The volume per atom of ZnTe (P6_3mc) depends on the strain along [11-20] under uniaxial stress. Runs with PBEsol in VASP are used to find where it comes to 28.04 Å³, within 0.01 Å³. Runs can only be done at -0.75, 0, +0.75 and +1.5 %. Nothing in between is available.

The search begins at 0 %, with a result of 27.94 Å³. We know that stretching a crystal usually gives it more volume. With the value so far too low, the next setting to try is +1.5 %. It gives 28.12 Å³. A straight line through the last two runs reaches the target at about +0.83 %. The nearest available setting is +0.75 %, which gives 28.03 Å³. That is close enough to the target of 28.04 Å³, so the search stops here after three runs.